Using SevenNet-l3i5+D3(BJ) in SevenNet 0.13.0, we went through 11 crystals that contain germanium one candidate at a time, looking for one with a mean nearest-neighbour distance of 2.4296 Å, within 0.0300 Å. Below, the candidates are listed together with their known mean atomic mass.

```
candidate   structure  mean atomic mass (u)
ZrGe3O8          C222                  36.4
Si2GeN4            Cc                  26.4
GeSeS            P3m1                  61.2
Ru2SiGe          P2_1                  75.7
GeO2           P3_221                  34.9
TiGe3O8          Immm                  32.8
Si2GeSnO8        Cmm2                  31.3
BaZrGe2O7        Imma                  44.2
SiGeSnAs4          P2                  74.2
Si3Ge2SnN8         Pm                  32.9
Cs2GeI3Cl3        R3m                  91.7
```

Earlier work on crystals that contain germanium shows that their mean atomic mass and mean nearest-neighbour distance mostly rise together: a higher mean atomic mass tends to mean a larger mean nearest-neighbour distance. This informs our choice. First in line is GeO2. Its mean nearest-neighbour distance is 1.7592 Å. Being below the target, this calls for a candidate with a higher mean atomic mass. SiGeSnAs4, at 74.2 u, gives 2.4465 Å. This is within the tolerance of the target value, so this crystal is the one we were looking for, found after two runs.